We search 11 crystals that contain silicon for a mean nearest-neighbour distance of 1.85 Å, with a tolerance of 0.03 Å, calculating one candidate at a time with PET-OMat-S in UPET 0.3.1.

Each candidate is listed below together with its mean atomic mass, which is known in advance.

| candidate | structure | mean atomic mass (u) |
|---|---|---|
| Ni3Pt3Si2Ge | I-4m2 | 98.9 |
| Ti2SiGe | P2/m | 49.1 |
| CoNiSi | Pmn2_1 | 48.6 |
| Pt3IrSi3Ge | Pm | 116.8 |
| NdAlSi | I4_1md | 66.4 |
| MgZn3Si4N8 | P1 | 27.8 |
| Fe8Si6GeSn | R3 | 50.4 |
| OsSi | CsCl type | 109.2 |
| ZrTi6PtSi8 | Pm | 49.9 |
| TiTa2Si3Ge3 | C2 | 79.1 |
| ZrHfSi2O8 | Pmmm | 37.8 |

In earlier results for crystals that contain silicon, crystals with a higher mean atomic mass have usually had a larger mean nearest-neighbour distance. The search makes use of this trend. The search begins with TiTa2Si3Ge3, for which the result is 2.62 Å. The value lies above the target, and the next choice is therefore MgZn3Si4N8, with a lower mean atomic mass of 27.8 u. Its result is 1.83 Å. This is the crystal we were looking for, so the search stops here.